# Strain along [110] under uniaxial stress as a route to a target volume per atom in CdSe (zinc blende)

At which strain along [110] under uniaxial stress does the volume per atom of CdSe (zinc blende) reach 28.62 Å³, within 0.03 Å³? Calculations with N12 in VASP answer this. Runs could be performed at -3, -1.5, 0, +1.5 and +3 % and at no other settings.

A first calculation at 0 % gives 28.48 Å³.
The value so far was too low. Since stretching a crystal usually gives it more volume, the next run moved to +3 %, which gave 28.73 Å³.
By a linear estimate from the last two runs, the target lies at about +1.7 %. At +1.5 %, the nearest setting available, the value is 28.61 Å³.
The result falls within the tolerance, which concluded the search.